## Search over pressure for a target lattice parameter a of V2O5 (Pmmn)

At which pressure does the lattice parameter a of V2O5 (Pmmn) come to 3.6020 Å, to within 0.0006 Å? Calculations with PET-OMat-S+D3(BJ) in UPET 0.3.1 are used to find out. Only the settings 0, 0.5, 1 and 2 GPa can be run.

The first run, at 0.5 GPa, gives 3.6103 Å.
Pressure usually shortens the lattice parameters, and the value so far is too high. The next run accordingly uses 1 GPa and yields 3.6074 Å.
The linear estimate is 1.93 GPa. The next run is therefore at 2 GPa, and it gives 3.6017 Å.
The result is within the tolerance, so no further runs are needed. Total: three runs.